Target maximum zone-centre phonon frequency without LO shift among crystals of space group P3m1

Among 10 crystals of space group P3m1, the workflow seeks one with a maximum zone-centre phonon frequency without LO shift within 20.0 cm⁻¹ of 614.4 cm⁻¹, calculating the maximum zone-centre phonon frequency without LO shift with r2SCAN in the unnamed plane-wave code for one candidate at a time. The table lists the mean nearest-neighbour distance for each candidate, taken from earlier calculations.

| candidate | mean nearest-neighbour distance (Å) |
|---|---|
| GaBPN | 1.778 |
| AlGa2Sb3 | 2.659 |
| Al5InAs6 | 2.474 |
| ZnCd3Te4 | 2.768 |
| Ga2BSbAs2 | 2.298 |
| Si3Ge9Sn4 | 2.475 |
| Zr2HfC2N | 2.298 |
| MgZnTe2 | 2.690 |
| ZnCd3Se4 | 2.578 |
| Al3GaIn2N6 | 1.931 |

Earlier results for crystals of space group P3m1 indicate that those with a larger mean nearest-neighbour distance mostly have a lower maximum zone-centre phonon frequency without LO shift, and the search uses this. ZnCd3Se4 comes first and gives 220.8 cm⁻¹. This is too low, so the next candidate has a smaller mean nearest-neighbour distance: Al3GaIn2N6, with 1.931 Å. It gives 830.0 cm⁻¹. The result lies above the target, so the search moves to a larger mean nearest-neighbour distance. Ga2BSbAs2, at 2.298 Å, gives 605.3 cm⁻¹. With this crystal the target 614.4 cm⁻¹ is met, and the search ends after three runs.